The question here is at which pressure the lattice parameter a of Al3InAs4 (P2/m) reaches 6.037 Å, within 0.007 Å, and calculations with r2SCAN in VASP 6.6.1 are used to answer it. Only the settings 0, 2.5, 5 and 7.5 GPa are open to calculation, which means that the value in question has to be located within this fixed set.

Starting at 0 GPa, one obtains 6.171 Å.
It is known that pressure usually shortens the lattice parameters. With the current value too high, this fixes the side on which the search must continue, and the run with 2.5 GPa returned 6.119 Å.
The last two runs, joined by a straight line, suggest that the target is reached at about 6.4 GPa. We therefore take 7.5 GPa, the nearest setting, and obtain 6.038 Å.
The value is within the tolerance, so the search stops at this point.